Using SIESTA with optB88-vdW, several runs were made to find the thickness of a film with (110) faces at which FeRh (CsCl type) has a density of states near the Fermi level of 0.82 states/eV per atom, allowing a difference of 0.01 states/eV per atom. Before these calculations, the crystal structures were relaxed with PBE, which is another method. Calculations can only be carried out at the following settings: 4.3, 8.5, 12.8 and 17 Å.

The value at 17 Å, the first setting tried, is 0.96 states/eV per atom. Since the first result was too high and it came from the setting at the very end of the range, the search had to move in the only direction left. This led to 8.5 Å, which gave 0.85 states/eV per atom.

The direction was right, but the step was not large enough, so 4.3 Å is tried next and gives 0.82 states/eV per atom. With this value inside the tolerance, the search is finished.